Calculations with UPET 0.3.1 at the PET-OMat-S level were used to find the biaxial strain in the (010) plane for which the strain normal to the plane of Ba2Ni5Ge4 (C2/m) lies within 0.1 % of -1.0 %. I could run the calculations only at the following settings: -1.6, -0.8, +0.8 and +1.6 %.

The first run, at +0.8 %, gave -0.4 %.

It is known that a crystal that is stretched in a plane usually gets thinner across it. Because the current value was too high, this pointed to +1.6 % as the next setting, and the run there gave -1.0 %. Since this value lies within the tolerance, no further runs were needed, and the search took two runs in total.